## Finding the strain along [110] under uniaxial stress at which GeO2 (rutile) reaches a given band gap

The task is to determine the strain along [110] under uniaxial stress that brings the band gap of GeO2 (rutile) to 2.74 eV, allowing a deviation of 0.01 eV. Each run is an r2SCAN+D3(BJ) calculation in the unnamed code. Consider only -2, -1, 0, +1 and +2 %, since runs at any other setting are not possible here.

At 0 %, the calculation yields 2.60 eV. This is too low. One run does not show which direction raises the value, so a second run is made at −1 %. It gives 2.67 eV. A straight line through the last two runs reaches the target at about −2.0 %. The nearest available setting is −2 %, which gives 2.74 eV. Since this agrees with the target 2.74 eV within the tolerance, the search stops here.

All runs are tabulated below in the order performed.

| strain (%) | band gap (eV) |
|---|---|
| 0 | 2.60 |
| −1 | 2.67 |
| −2 | 2.74 |